The search covers 11 crystals of the Cu3Au type and looks for a Debye temperature of 267 K within 10 K. Each candidate is calculated in turn with WC in SIESTA.

The mean atomic mass is available for all candidates beforehand:

| candidate | mean atomic mass (u) |
|---|---|
| NbZn3 | 72.3 |
| FeAu3 | 161.7 |
| VZn3 | 61.8 |
| Pd3Ru | 105.1 |
| InPt3 | 175.0 |
| Ni3Ru | 69.3 |
| Pt3Ru | 171.6 |
| Li3Cu | 21.1 |
| ZnAg3 | 97.2 |
| Ag3Sn | 110.6 |
| MnZn3 | 62.8 |

Earlier results for crystals of the Cu3Au type indicate that those with a higher mean atomic mass mostly have a lower Debye temperature, and the search uses this. First, Pt3Ru is calculated. Its Debye temperature is 337 K. Too high. A candidate with a higher mean atomic mass is next, InPt3 (175.0 u), which gives 263 K. This crystal is the one sought, and the search ends.